## Finding the pressure that gives InAgO2 (R-3m) a chosen elastic constant C33

This search uses PBEsol in Quantum ESPRESSO to find the pressure at which InAgO2 (R-3m) reaches an elastic constant C33 of 319 GPa within 7 GPa. Only a fixed set of settings is available for the runs, namely 0, 4, 8 and 16 GPa.

To start, we try 16 GPa, which gives 469 GPa. With the starting setting at one extreme and its result too high, the remaining options all lay in one direction. Following that direction, 8 GPa was run next and gave 397 GPa. Drawing a straight line through the last two results, we expect the target near -0.7 GPa. We take the closest setting we can, 0 GPa, and get 321 GPa. This result meets the target within the tolerance, so we stopped the search at this point.

Here are the same runs again as a table, in the order in which they were made.

```json
[
  {"pressure (GPa)": 16, "C33 (GPa)": 469},
  {"pressure (GPa)": 8, "C33 (GPa)": 397},
  {"pressure (GPa)": 0, "C33 (GPa)": 321}
]
```